### Screening crystals of space group I-4m2 for a target density of states near the Fermi level

Which of 11 crystals of space group I-4m2 has a density of states near the Fermi level of 0.86 states/eV per atom? A deviation of up to 0.04 states/eV per atom is accepted. The density of states near the Fermi level is computed with WC in SIESTA, for one crystal after another. The structures used here come from a prior relaxation with PBEsol.

The following table lists the mean atomic mass of the candidates, which is already known.

\begin{tabular}{lr}
\hline
candidate & mean atomic mass (u) \\
\hline
CoNiPt2 & 127 \\
BaSrSi4 & 56 \\
CoCuPt2 & 128 \\
FeCo2Ni & 58 \\
LaTaZn2N4 & 63 \\
LaMnRuSi2 & 70 \\
LaTaCd2N4 & 75 \\
TiWO4 & 49 \\
CaCoNiAs2 & 62 \\
RbZrFeAs2 & 76 \\
FeCoPt2 & 126 \\
\hline
\end{tabular}

The choice of candidates is guided by earlier results for crystals of space group I-4m2. In these, the density of states near the Fermi level is mostly higher when the mean atomic mass is higher.

CaCoNiAs2 is calculated first. It gives 0.79 states/eV per atom. Since the value is too low, the next crystal needs a higher mean atomic mass. LaMnRuSi2 has a mean atomic mass of 70 u. Its calculated value is 0.42 states/eV per atom. The rule of thumb fails for LaMnRuSi2, whose result moved away from the target. This shows that the mean atomic mass does not explain everything. The search proceeds. Since the value is too low, the next crystal needs a higher mean atomic mass. FeCoPt2 has a mean atomic mass of 126 u. Its calculated value is 0.87 states/eV per atom. This crystal meets the tolerance. The search among candidates is complete.